The question addressed is which biaxial strain in the (0001) plane gives Si (R-3) a density of 2.63 g/cm³ to within 0.01 g/cm³. The answer comes from a series of PBE calculations in Quantum ESPRESSO. No runs can be made between the listed settings, which are -2, -1, 0, +1 and +2 %.

Starting at +2 %, the workflow obtains 2.49 g/cm³. The latest result is too low. The next setting is taken from the side indicated by the fact that stretching a crystal usually lowers its density, so the search proceeds to 0 %, where the value is 2.56 g/cm³.

The linear estimate from the last two runs is about -2.0 %. Taking the nearest available setting, -2 %, the calculation gives 2.63 g/cm³. With this, the target of 2.63 g/cm³ is met within the tolerance, and no further runs are needed.